**Finding the biaxial strain in the (111) plane that gives AlSb (zinc blende) the minimum direct gap we want**

I searched for the biaxial strain in the (111) plane at which the minimum direct gap of AlSb (zinc blende) is 2.7 eV, give or take 0.1 eV, using PBE0 in PySCF. The crystal structures were relaxed with PBEsol before these calculations. For the setting itself, the options are limited to 0, +1.5, +3 and +4.5 %.

First I tried 0 % and got 3.0 eV. After the first result came back too high at an end of the range, the search could only go one way. +3 % was next in line and returned 2.3 eV. Drawing a straight line through the last two results puts the target near +1.3 %, so I went to the closest setting, +1.5 %, and got 2.6 eV. That was close enough, so the search ended after three runs.